We search for the pressure that brings the minimum direct gap of BaO (NiAs type) to 5.33 eV within 0.03 eV, using GLLB-SC in GPAW. The crystal structures stem from an earlier HSE06 relaxation. Runs are available at 0, 4, 8, 12 and 16 GPa and at no other setting.

A first calculation at 12 GPa gives 4.95 eV. Since the value falls short of the target and one run gives no direction, we add a run at 16 GPa. It returns 4.82 eV. From the last two runs, a linear estimate puts the target at about 0.3 GPa. The run at 0 GPa, the nearest available setting, returns 5.35 eV. That meets the target of 5.33 eV within the tolerance, and the search stops after three runs.